For Nb2WC3 (P-3m1), the biaxial strain in the (0001) plane is sought at which the density equals 10.335 g/cm³ within 0.020 g/cm³. All runs use PBE in VASP. The data cover the settings -2, -1, 0, +1 and +2 % and no others.

The first run, at 0 %, gives 10.219 g/cm³. At this point the value is too low. From physics, stretching a crystal usually lowers its density, so -1 % comes next, with a result of 10.339 g/cm³. Here the result is close enough to 10.335 g/cm³ to fall within the tolerance, which ends the search. By interpolation, the setting for exactly 10.335 g/cm³ is about -0.97 %.